Candidates among films that contain indium for a required ionisation energy

Among 10 films that contain indium, a crystal with an ionisation energy of 5.061 eV (tolerance 0.020 eV) is sought. Candidates are calculated one after the other with LDA using GPAW 26.7.0. Earlier calculations have given the mean nearest-neighbour distance for every candidate. These values are collected below.

| candidate | crystal structure | film | mean nearest-neighbour distance (Å) |
|---|---|---|---|
| InTlTe2(101) | I4/mcm | 10.7 Å | 2.87 |
| InAs(11-20) | wurtzite | 8.5 Å | 2.58 |
| GaInSbAs(11-20) | R3m | 6.4 Å | 2.55 |
| InTlSe2(101) | I4/mcm | 7.6 Å | 2.66 |
| ScIn3Te4(100) | I-42m | 12.4 Å | 2.92 |
| AlIn3As4(010) | Cm | 10.5 Å | 2.51 |
| AlIn2As2P(010) | Cm | 6.2 Å | 2.44 |
| AlGa2In2As5(010) | Cm | 4.1 Å | 2.43 |
| In3As2P(010) | Imm2 | 12.7 Å | 2.54 |
| AlInAsP(11-20) | R3m | 10.1 Å | 2.42 |

In earlier results for films that contain indium, the mean nearest-neighbour distance and the ionisation energy mostly change in opposite directions: a larger mean nearest-neighbour distance is accompanied by a lower ionisation energy. The choice of candidates follows this trend.

1. The search is begun with AlInAsP(11-20), for which 5.385 eV is obtained.
2. The value exceeds the target. Next, InTlSe2(101) is chosen for its larger mean nearest-neighbour distance (2.66 Å), and 5.062 eV is obtained.

This is the crystal that was sought, and the search ends after two runs.